**Using the pressure to reach a given volume per atom for YNbO4 (P-4m2)**

We look for the pressure that brings the volume per atom of YNbO4 (P-4m2) to 11.075 Å³, with a tolerance of 0.030 Å³, using PBEsol calculations in Quantum ESPRESSO 7.5. Calculations are possible at 0, 3, 6 and 12 GPa, but not at any setting in between.

A first run at 0 GPa yields 11.274 Å³. The value so far is too high. Since pressure lowers the volume per atom, the next setting should be 3 GPa, which gives 11.091 Å³. This is within the tolerance, so the search stops here.